We determine the biaxial strain in the (001) plane at which the minimum optical phonon frequency of HfO2 (P4_2/nmc) reaches 104.0 cm⁻¹, within 0.8 cm⁻¹, using PBEsol calculations in Quantum ESPRESSO. Calculations are available only at -1.5, -1, -0.5 and 0 %.

Starting at −1.5 %, we obtain 108.7 cm⁻¹.

At the extreme setting the first result was too high, which leaves settings on one side only. The next run, at −0.5 %, gave 103.6 cm⁻¹.

This result lies within the tolerance, which ends the search after two runs.

An interpolation between the runs puts the setting for exactly 104.0 cm⁻¹ at about −0.578 %.